## Matching the volume per atom of ZrVCN (R3m) to a goal through the strain along [0001] under uniaxial stress

At what strain along [0001] under uniaxial stress does the volume per atom of ZrVCN (R3m) come to 10.440 Å³, within 0.005 Å³? Calculations with PBEsol in ABINIT answer this. The available settings are limited to -1, -0.5, 0, +0.5 and +1 %.

The first calculation is done at 0 %. It comes out at 10.393 Å³. Our current value is too low, and stretching a crystal usually gives it more volume. The search therefore moves to +0.5 %, which gives 10.419 Å³. A linear estimate from the last two runs points to about +0.90 %. The nearest setting we can use is +1 %, and it gives 10.443 Å³. The result is close enough to the target, so we are done after three runs.